### Searching over the biaxial strain in the (11-20) plane to reach a target volume per atom for Zn5CdTe5Se (P3m1)

For Zn5CdTe5Se (P3m1), we looked for the biaxial strain in the (11-20) plane at which the volume per atom was 28.796 Å³, give or take 0.040 Å³. We ran PBEsol in the unnamed plane-wave code at one setting after another. We could only run calculations at 0, +0.8, +1.6 and +2.4 %, so we limited the search to these settings.

As a starting point we chose 0 %. The result was 27.942 Å³. At this point the value was too low. We knew that stretching a crystal usually gives it more volume, so we chose +1.6 % as the next setting, on the side that this pointed to. It gave 28.488 Å³.

A linear estimate from the last two runs put the target near +2.50 %. We used +2.4 %, the closest setting we could take, and obtained 28.780 Å³. That was close enough, and the search ended here.

The runs described so far are gathered in the following table, in the order in which they were done.

| strain (%) | volume per atom (Å³) |
|---|---|
| 0 | 27.942 |
| 1.6 | 28.488 |
| 2.4 | 28.780 |